### Finding the biaxial strain in its plane that gives TaWTe4 (single layer) a chosen film height

The task is to find the biaxial strain in its plane at which the film height of TaWTe4 (single layer) reaches 3.83 Å, within 0.01 Å. Calculations with PBE in Quantum ESPRESSO 7.5 answer it. Only -1.5, 0, +1.5 and +3 % can be used. Other settings are not available for runs.

At 0 %, the first calculation gives 3.81 Å.

The value is too low. With only one run, the right direction is unclear. The second run, at +3 %, gives 3.68 Å.

The last step went the wrong way. The next run is at -1.5 %, on the other side. It gives 3.87 Å.

Settings -1.5 % and 0 % are adjacent. One result lies above 3.83 Å and the other below. Neither falls within the tolerance. The search stops here. The nearest result is 3.81 Å, from 0 %. A straight-line estimate for the target is about -0.5 %.